# Matching a target shear modulus within crystals of three elements

This search goes through 12 crystals of three elements to find one with a shear modulus of 25.1 GPa, within 2.0 GPa. The shear modulus is calculated for one candidate at a time, using optB88-vdW in SIESTA. Earlier calculations give the volume per atom for each candidate:

\begin{tabular}{lr}
\hline
candidate & volume per atom (Å³) \\
\hline
Ge3SnS4 (Pm) & 23.122 \\
ZrSeS (P3m1) & 24.441 \\
HfSeS (P3m1) & 23.966 \\
KHgCl3 (cubic perovskite) & 30.213 \\
AlBP2 (R3m) & 16.649 \\
Si2CO6 (C2) & 10.150 \\
LiBiCl4 (C2/m) & 25.024 \\
Zn4TeSe3 (R3m) & 24.708 \\
CdAsSe3 (R-3) & 25.915 \\
ZnCdO2 (P4/mmm) & 11.840 \\
RbZnCl3 (P6\_3/mmc) & 25.540 \\
GaBiO3 (cubic perovskite) & 11.992 \\
\hline
\end{tabular}

In earlier results for crystals of three elements, the crystals with a lower shear modulus were mostly the ones with a larger volume per atom, so we use the volume per atom to guide the search.

We start with Zn4TeSe3, which gives 21.6 GPa. That is too low. The next candidate, HfSeS, has a smaller volume per atom (23.966 Å³) and gives 26.6 GPa. This crystal meets the target of 25.1 GPa within the tolerance, and the search ends.